## GaAlN2 (P4/mmm) and the biaxial strain in the (001) plane needed for a target minimum direct gap

To find where the minimum direct gap of GaAlN2 (P4/mmm) comes to 3.826 eV, within 0.040 eV, we vary the biaxial strain in the (001) plane and calculate each setting with PBE0@PBE in GPAW 26.7.0. A prior relaxation with PBEsol fixes the crystal structures used here. We can compute the crystal only at -1.6, -0.8, 0, +0.8 and +1.6 %.

The search opens at +0.8 % with a result of 3.958 eV. Too high. To find the direction, we add a run at −0.8 % and obtain 4.262 eV.

A linear estimate from the last two results points to about +1.49 %. We run the closest setting, +1.6 %, and get 3.750 eV. No setting meets the target. The neighbours +0.8 % and +1.6 % bracket 3.826 eV, but both miss it by more than the tolerance allows. Of the two, +1.6 % comes closest with 3.750 eV, and a straight line between them crosses the target near +1.31 %.